**A search of crystals of four elements by maximum zone-centre phonon frequency without LO shift**

This section searches 12 crystals of four elements for one with a maximum zone-centre phonon frequency without LO shift of 562.3 cm⁻¹. A deviation of 20.0 cm⁻¹ is allowed. Each candidate is calculated separately with MACE-MPA-0 in MACE 0.3.16.

Earlier calculations give the mean nearest-neighbour distance for every candidate. We collect them in the following table.

| candidate | structure | mean nearest-neighbour distance (Å) |
|---|---|---|
| Si2GeSnO8 | R3m | 1.6495 |
| Sc2SnPbO6 | P4/mmm | 2.1588 |
| ScVSi2Ge2 | Amm2 | 2.5606 |
| TiAl2RuW | I4mm | 2.6450 |
| Ba3In2S3O3 | Imm2 | 2.4498 |
| Ba4Sn5PbO15 | P4/mmm | 2.2538 |
| SrCd2IrO6 | Fm-3m | 2.1676 |
| SrZr2SnO6 | Pmm2 | 2.1509 |
| YScGaN3 | Pm | 2.1543 |
| ZrNbSi8Ge2 | Amm2 | 2.5228 |
| Al2NiCuRu | I4mm | 2.4796 |
| HfWCN | R3m | 2.2005 |

Earlier results for crystals of four elements show a trend. Those with a larger mean nearest-neighbour distance mostly have a lower maximum zone-centre phonon frequency without LO shift. We use this to guide the choice.

1. The first candidate is SrZr2SnO6. Its maximum zone-centre phonon frequency without LO shift comes out as 700.6 cm⁻¹.
2. This is too high. The next choice is Ba4Sn5PbO15, which has a larger mean nearest-neighbour distance of 2.2538 Å. Its result is 667.6 cm⁻¹.
3. The last two results define a straight line. On this line, the target lies at a mean nearest-neighbour distance of about 2.5821 Å. The next candidate is ScVSi2Ge2, with 2.5606 Å. It gives 362.2 cm⁻¹.
4. I drew a straight line through the last two results. It meets the target at a mean nearest-neighbour distance of roughly 2.3596 Å. Ba3In2S3O3 is nearest to this, with 2.4498 Å, and gives 552.7 cm⁻¹.

This crystal meets the target. No further candidates need to be checked.